Calculations with PBE, performed in FLEUR MaX-R8.1, are used to determine the strain along [111] under uniaxial stress at which the minimum direct gap of CsPbBr3 (cubic perovskite) equals 1.46 eV to within 0.01 eV. All structures were first relaxed using PBEsol, and the present calculations were performed on these relaxed structures. Calculations are available only at the following settings: -2.4, -1.6, -0.8 and 0 %.

A first calculation is made at 0 % and returns 1.55 eV.
The first run used the extreme setting, and the value it gave is too high. Only settings on one side of the range remain, so -0.8 % is tried next. It gives 1.52 eV.
The last two results, joined by a straight line, point to about -2.40 %. Calculation at the nearest available setting, -2.4 %, returns 1.46 eV.
This agrees with the target of 1.46 eV within the tolerance, and the search ends after three runs.